The question addressed here is which biaxial strain in the (001) plane gives WO3 (P4/nmm) a maximum zone-centre phonon frequency without LO shift of 1071.7 cm⁻¹, to within 5.0 cm⁻¹. Runs are carried out with PBEsol in VASP. The set of permitted settings is limited to -3, -2, -1 and 0 %, and any run must use one of these.

At 0 %, the starting point, the result is 1035.2 cm⁻¹. Next is -2 %, which gives 1102.8 cm⁻¹. It was chosen because the first run, at an extreme of the range, gave a value below the target, so only one side of the range was left to search. On a linear estimate from the two most recent runs, the target lies near -1.1 %. A run at -1 %, the nearest available setting, gives 1071.0 cm⁻¹. That lies within tolerance of the target of 1071.7 cm⁻¹, and the search stops after three runs.